For W3MoSe5S3 (Cm), the biaxial strain in the (100) plane is varied until the band gap reaches 0.692 eV, within 0.005 eV. Each value comes from LDA in SIESTA 5.4.2. The crystal structures were relaxed beforehand with PBE+D3(BJ). Runs are restricted to -1.6, -0.8, 0, +0.8 and +1.6 %, and no other settings can be requested.

Starting at −0.8 %, the result is 0.710 eV. Too high, but one run alone gives no direction. A second run at 0 % gives 0.689 eV. This meets the target of 0.692 eV within tolerance, and the search ends after two runs in total.